Using MACE 0.3.16 with MACE-MPA-0, we change the share of Cu replaced by Ag for CuScO2 (R-3m) until its volume per atom lies within 0.06 Å³ of 13.39 Å³. Calculations are limited to the settings 0, 25, 50, 75 and 100 %.

The first run, at 0 %, gives 13.11 Å³. The first run used an end setting of the range and its result was too low, so only settings on one side remain. The next is 25 %, which gives 13.41 Å³. That meets the target 13.39 Å³ within the tolerance. Search complete after two runs. For exactly 13.39 Å³, interpolation between the runs suggests about 23.3 %.